## Identifying a crystal with a given electron affinity among films with (10-10) faces

We sought to identify which of 10 films with (10-10) faces has an electron affinity of 4.635 eV, to within 0.080 eV, by calculating the electron affinity of one candidate at a time with LDA in PySCF 2.15.1. All calculations were carried out on structures relaxed beforehand with PBEsol.

Earlier calculations provide the band gap of each candidate. These are collected in the following table.

| candidate | crystal structure | film | band gap (eV) |
|---|---|---|---|
| CdS(10-10) | NiAs type | 9.9 Å | 0.60 |
| GaN(10-10) | wurtzite | 8.3 Å | 1.64 |
| AlSb(10-10) | wurtzite | 11.3 Å | 1.01 |
| Sn3Te2S(10-10) | P-3m1 | 7.5 Å | 0.44 |
| ZnSe(10-10) | wurtzite | 10.3 Å | 1.64 |
| Ca2HN(10-10) | P-3m1 | 9.0 Å | 1.36 |
| LiBr(10-10) | wurtzite | 14.3 Å | 4.63 |
| CdTe(10-10) | wurtzite | 4.0 Å | 1.90 |
| Sn3Se2S(10-10) | P-3m1 | 7.2 Å | 0.58 |
| HgS(10-10) | P3_221 | 8.3 Å | 1.22 |

The selection relied on a trend seen in earlier results for films with (10-10) faces, in which a larger band gap usually accompanies a smaller electron affinity.

The initial candidate was AlSb(10-10), whose electron affinity came out at 4.044 eV. With the result below the target, the search moved to Sn3Te2S(10-10), whose band gap is smaller at 0.44 eV, and obtained 4.708 eV. As the value lies within the tolerance, this is the crystal sought, found after two runs.